For Si3Ge3N8 (R3), the strain along [0001] under uniaxial stress is varied until the minimum direct gap comes within 0.01 eV of 4.36 eV, with each setting calculated in GPAW 26.7.0 at the HSE06@PBE level. These calculations were performed on structures that had already been relaxed at the PBE level. No setting other than -0.5, 0, +0.5 and +1 % can be used in a run.

Starting at +0.5 %, the first result is 4.40 eV. Because a single run gives no indication of how the setting should be changed to lower the value, a second run is performed at -0.5 %. The result is 4.44 eV. The value moved away from the target. The setting is therefore changed in the opposite direction, to +1 %, where 4.36 eV is obtained. This result is accepted as within the tolerance, and the search is concluded.